To find a crystal among 13 crystals that contain sulfur whose bulk modulus equals 33.67 GPa within 0.70 GPa, we calculated the bulk modulus candidate by candidate using r2SCAN+D3(BJ) in GPAW.

Values of the formation energy for all candidates are available from earlier calculations and are listed below.

| candidate | structure | formation energy (eV/atom) |
|---|---|---|
| SiGe3S8 | I-42m | -0.53 |
| Ga4TeSe2S | Cm | -0.63 |
| Si3GeS8 | I-42m | -0.69 |
| HfSeS | P3m1 | -1.73 |
| ZrS2 | CdI2 type | -1.90 |
| TiS2 | CdI2 type | -1.59 |
| GeS2 | P4_2/nmc | -0.46 |
| Zr2PtS6 | P-31m | -1.34 |
| CdS | rock salt | -0.80 |
| SiGeS4 | I4_1/a | -0.62 |
| TaS2 | CdI2 type | -1.27 |
| In2SeS | Cm | -0.70 |
| GaInS2 | P-6m2 | -0.78 |

Among crystals that contain sulfur, earlier results indicate that a higher formation energy is mostly accompanied by a lower bulk modulus. This relation was used to select the next candidate.

We began with Ga4TeSe2S, for which the calculation yields 29.96 GPa. The value falls short of the target, and we therefore selected GaInS2, whose formation energy of -0.78 eV/atom is lower. Its calculation gives 34.16 GPa. GaInS2 meets the target with 34.16 GPa, after two runs in total.